To find the biaxial strain in the (100) plane at which ZnCdCl4 (I-4) has a volume per atom of 28.221 Å³ (within 0.020 Å³), I ran PET-MAD-S 1.6 calculations in UPET. Only -1.5, -1, -0.5 and 0 % are available as settings for the runs.

The first run is at 0 % and gives 28.416 Å³.

So far the value is too high. The next setting follows from the fact that stretching a crystal usually gives it more volume, which points to -1 %. Its result is 28.229 Å³.

That meets the target within the tolerance, and the search ends there.